Pressure as a route to a target mean nearest-neighbour distance in BaGe3SnO9 (P-6c2)

Calculations with rigid-ion Morse in LAMMPS 22 Jul 2025 are used to find at which pressure the mean nearest-neighbour distance of BaGe3SnO9 (P-6c2) comes to 1.797 Å, within 0.003 Å. Runs could be performed at 0, 4, 8 and 16 GPa and at no other settings.

The first run, at 0 GPa, gives 1.815 Å. The value so far was too high. Since pressure usually brings the atoms closer together, the next run moved to 8 GPa, which gave 1.784 Å. Drawing a straight line through the last two results puts the target near 4.6 GPa, so the next run is at 4 GPa, the closest setting available. It gives 1.798 Å. That result is within the tolerance, and no further runs were needed.